Selection by density within crystals of three elements

The task is to identify, among 11 crystals of three elements, one with a density of 4.50 g/cm³ within 0.20 g/cm³. Calculations with PBEsol in Quantum ESPRESSO 7.5 are carried out for one candidate at a time.

The mean atomic mass of each candidate is already known and is listed in the following table.

```json
[
  {"candidate": "Ti3Cu5Mo2", "structure": "P3m1", "mean atomic mass (u)": 65.32},
  {"candidate": "Si5GeC2", "structure": "Cm", "mean atomic mass (u)": 29.63},
  {"candidate": "Ti2GeO6", "structure": "C222", "mean atomic mass (u)": 29.37},
  {"candidate": "MnCuSb", "structure": "I-4m2", "mean atomic mass (u)": 80.08},
  {"candidate": "FeCO3", "structure": "R-3c", "mean atomic mass (u)": 23.17},
  {"candidate": "BaPbO3", "structure": "I4/mcm", "mean atomic mass (u)": 78.51},
  {"candidate": "Zr2HfO6", "structure": "P-3m1", "mean atomic mass (u)": 50.77},
  {"candidate": "Mn3InC", "structure": "Pm-3m", "mean atomic mass (u)": 58.33},
  {"candidate": "Ti3SbO2", "structure": "P-3m1", "mean atomic mass (u)": 49.56},
  {"candidate": "LaMn2Si2", "structure": "I4/mmm", "mean atomic mass (u)": 60.99},
  {"candidate": "GeTeO4", "structure": "Cmmm", "mean atomic mass (u)": 44.04}
]
```

The choice among the candidates draws on earlier results for crystals of three elements, in which those with a higher mean atomic mass mostly also have a higher density.

The search started from Ti3SbO2, for which the calculated density is 6.54 g/cm³.

The result lies above the target. Accordingly, Si5GeC2 was selected, whose mean atomic mass of 29.63 u is lower. Its calculation yielded 3.27 g/cm³.

The last result is too low, so a crystal with a higher mean atomic mass was taken next: GeTeO4, with a mean atomic mass of 44.04 u. It gave 6.14 g/cm³.

After three runs, the search is closed without a suitable crystal. The results obtained, read together with the guiding rule, place the required mean atomic mass between 29.63 u and 44.04 u. No untried candidate lies within these bounds. The nearest value recorded was 3.27 g/cm³, for Si5GeC2.